At which strain along [0001] under uniaxial stress does the density of B2SbAs (R3m) come to 5.72 g/cm³, within 0.01 g/cm³? This is determined with PBEsol in GPAW 26.7.0. Calculations are available for -0.75, 0, +0.75 and +1.5 % only.

At +0.75 %, the first run yields 5.75 g/cm³. The result is too high, and stretching a crystal usually lowers its density. The next setting is therefore +1.5 %, for which 5.72 g/cm³ is obtained. This is within the tolerance, and the search is ended.